## Selecting from crystals that contain nitrogen by effective hole mass

Calculations with mBJ in VASP 6.6.1, done for one candidate at a time, are used to find which of 10 crystals that contain nitrogen has an effective hole mass of 0.689 mₑ, within 0.010 mₑ. With r2SCAN, the crystal structures had been relaxed prior to the calculations reported here. The table below lists the band gap of each candidate, taken from earlier calculations.

| candidate | band gap (eV) |
|---|---|
| HfZnN2 (I4_1/amd) | 1.98 |
| LuHfNO2 (Pmma) | 2.56 |
| Sc2AlInN4 (Cmmm) | 1.89 |
| ScGa5N6 (R3) | 3.39 |
| Sc3AlGaN5 (I4mm) | 1.34 |
| AlGa3In2N6 (P31m) | 2.38 |
| YScAl4N6 (Pm) | 2.28 |
| Sc2Al3B3N8 (Pm) | 3.13 |
| HfSi5N8 (R-3m) | 3.15 |
| ScGa2In3N6 (C2/m) | 2.10 |

Among crystals that contain nitrogen, a larger band gap has mostly gone with a larger effective hole mass in earlier results, and the search uses this as a guide.

A first calculation, for HfZnN2, yields an effective hole mass of 0.643 mₑ. This is too low, so a crystal with a larger band gap comes next: ScGa2In3N6, whose band gap is 2.10 eV. It gives 0.694 mₑ. ScGa2In3N6 meets the target with 0.694 mₑ, after two runs.